# Crystals that contain oxygen: selection by band gap

This section searches 16 crystals that contain oxygen for a crystal with a band gap of 3.3 eV, allowing a deviation of 0.2 eV. Calculations with PBE+D3(BJ) in CP2K are carried out for one candidate after another.

For each candidate, the mean nearest-neighbour distance has already been calculated. These values are given in the table that follows.

| candidate | mean nearest-neighbour distance (Å) |
|---|---|
| Ba8As4H2O (I4/mmm) | 2.8422 |
| BaSr2PbO (P4/mmm) | 2.8611 |
| Li2O (Pn-3m) | 1.7810 |
| Zn3SO2 (Imm2) | 2.0482 |
| SiGeO4 (C2) | 1.6861 |
| SnO2 (P3_121) | 1.9747 |
| Ca4Sb2O (I4/mmm) | 2.6614 |
| In2Ge2O7 (C2/m) | 1.8378 |
| H3OF (Pnma) | 1.1206 |
| Ag2GeO3 (Cmc2_1) | 1.9418 |
| Mg2P2O7 (C2/m) | 1.6380 |
| K4ZnCd3O6 (P1) | 2.2523 |
| Bi2SO2 (I4/mmm) | 2.5056 |
| CdAu2GeO4 (P-3m1) | 2.2003 |
| LaAlO3 (cubic perovskite) | 2.0525 |
| HgBiO2 (C2/m) | 2.2425 |

Earlier results for crystals that contain oxygen indicate that the mean nearest-neighbour distance and the band gap mostly move in opposite directions. Candidates with a larger mean nearest-neighbour distance are therefore expected to have a smaller band gap. For the first candidate, BaSr2PbO, the calculated band gap is 0.0 eV. The value falls short of the target. The next choice is LaAlO3, which has a smaller mean nearest-neighbour distance of 2.0525 Å, and the calculation gives 3.3 eV. This is close enough to the target of 3.3 eV, and the search among the crystals ends here.